# Screening crystals that contain selenium for a set value of effective hole mass

The search concerns 9 crystals that contain selenium. The aim is to find one with an effective hole mass of 0.213 mₑ ± 0.020 mₑ, calculating the candidates one at a time with TPSS in VASP.

Earlier calculations give the minimum direct gap for every candidate. The values are as follows.

| candidate | minimum direct gap (eV) |
|---|---|
| Hf2SeN2 (P-3m1) | 1.882 |
| Cd3Te2Se (Imm2) | 0.668 |
| CdSe (wurtzite) | 0.771 |
| Mg2HgSeS2 (P3m1) | 0.787 |
| Pb2SeS (P3m1) | 1.304 |
| CdSe (zinc blende) | 0.706 |
| Mg3Te2Se (Imm2) | 2.385 |
| Mg2AlAgSe4 (I-42m) | 2.014 |
| Zn3Te2Se (Imm2) | 1.233 |

Previous results for crystals that contain selenium relate the two properties. Those with a larger minimum direct gap mostly have a larger effective hole mass, and this directs the choice. Starting with Mg2AlAgSe4, the result is 1.601 mₑ. To bring the value down, a candidate with a smaller minimum direct gap is taken: CdSe (zinc blende), at 0.706 eV. The result is 0.183 mₑ. The last two results, taken on a straight line, point to a minimum direct gap near 0.734 eV. The next candidate is therefore CdSe (wurtzite), at 0.771 eV, which gives 0.206 mₑ. This crystal fulfils the condition. The search ends after three runs.